The question is at which biaxial strain in the (10-10) plane the electronic permittivity of Sc2InN3 (P-3m1) reaches 9.667, within 0.010. Calculations with PBEsol in the unnamed plane-wave code are used to answer it. Runs can be carried out at -2, -1, 0, +1 and +2 %, and at no other setting.

The first setting tried is 0 %. It gives 9.697.

The target lies below this value. A second run at -1 % is needed to see which way the value moves. It returns 9.649.

The settings -1 % and 0 % are neighbours, and their results enclose the target of 9.667. Both fall outside the tolerance. Of the two, -1 % is closer, with 9.649. The target would be reached at about -0.6 % on a straight line between them.